This memo records a search for the pressure at which InCuCl4 (P2/m) has a minimum direct gap of 0.59 eV, within 0.02 eV, using PBE+D3(BJ) in the unnamed plane-wave code. Runs are available only at the following settings: 0, 2, 4 and 8 GPa.

The search starts at 0 GPa, which gives 0.49 eV. The first run used an end setting of the range and the result was too low. Only settings on one side remain. The next run uses 4 GPa, which gives 0.66 eV.

From a straight line through the two latest results, the target falls at roughly 2.4 GPa. The closest available setting is 2 GPa. It yields 0.58 eV. This satisfies the tolerance, so no further runs are needed. Total: three runs.